The aim of this search is to identify, among 11 crystals of space group Pmmm that contain palladium, one whose net spin moment per atom equals 0.6 μB to within 0.1 μB. Each candidate was calculated individually with FLEUR at the PBE level. The crystal structures had previously been relaxed with PBEsol. Earlier calculations provide the density of states near the Fermi level for every candidate. These values are collected in the following table.

```
candidate    DOS within 0.2 eV of the Fermi level (states/eV per atom)
CoNiPdPt                                                          1.33
Ni3Pd2Pt3                                                         1.59
FeCoPdRu                                                          1.25
Ni3Pd                                                             1.60
MnFe3Pd2Pt2                                                       1.08
FeCoCuPd                                                          0.80
FePd2Pt                                                           0.93
Mn2Ni4PdPt                                                        0.96
AlFePdRh                                                          0.79
MnFePd5Pt                                                         0.72
Mn2FePd3                                                          0.70
```

Among crystals of space group Pmmm that contain palladium, a higher density of states near the Fermi level has in earlier results mostly gone with a smaller net spin moment per atom. The selection of candidates was guided accordingly.

The first calculation, for Mn2FePd3, yields a net spin moment per atom of 2.0 μB. The value lies above the target. The next candidate, Ni3Pd, has a higher density of states near the Fermi level of 1.60 states/eV per atom and yields 0.6 μB. This crystal meets the requirement, and no further candidates were examined.